The question for GaAlN2 (P3m1) is at which biaxial strain in the (0001) plane its band gap reaches 4.31 eV, within 0.01 eV. We answer it with HSE06@PBE calculations in GPAW. Before these calculations, the structures were relaxed with a different method, PBEsol. It is worth keeping in mind that the runs are limited to a fixed set of settings, namely -2.4, -1.2, 0, +1.2 and +2.4 %.

At 0 %, the starting point, the result is 4.20 eV.

The result is too low, but from one point we cannot yet see the direction. A second run at +1.2 % gives 4.05 eV.

Drawing a straight line through the last two results, we expect the target near −0.9 %. We run the closest available setting, −1.2 %, and obtain 4.27 eV.

We continue in the same direction to −2.4 %, since the last step did not go far enough, and obtain 4.30 eV.

This result is close enough to the target of 4.31 eV, and the search stops after four runs.